Screening crystals that contain carbon by formation energy

Which of these 12 crystals that contain carbon reaches a formation energy of -0.2323 eV/atom, to within 0.0500 eV/atom? To find out, we run r2SCAN+D3(BJ) calculations in VASP 6.6.1, one crystal after another.

We already have the mean atomic mass of all candidates. Here it is:

| candidate | mean atomic mass (u) |
|---|---|
| TaNbSb2C4 (P3m1) | 70.68 |
| ZnH10C10I4N2 (P2_1/c) | 27.08 |
| AgCNO (Cm) | 37.47 |
| Te6H2C7 (P-1) | 56.78 |
| SnC (P6_3/mmc) | 65.36 |
| Te2C (R-3c) | 89.07 |
| Ge3C (P3m1) | 57.48 |
| LiH3Se3C (Pna2_1) | 32.36 |
| Ge2PbC3 (P3m1) | 64.75 |
| Si2GeC (P3m1) | 35.20 |
| SiGe2C3 (P3m1) | 34.90 |
| AuC2N3 (Cmcm) | 43.84 |

Previous results for crystals that contain carbon show formation energy mostly increasing with mean atomic mass, so the candidates are chosen with that in mind. First up is Ge2PbC3. The calculation gives a formation energy of 0.9080 eV/atom. Too high, so we pick a candidate with a lower mean atomic mass. ZnH10C10I4N2 has 27.08 u and gives -0.2424 eV/atom. This is the crystal we were looking for, and the search ends here.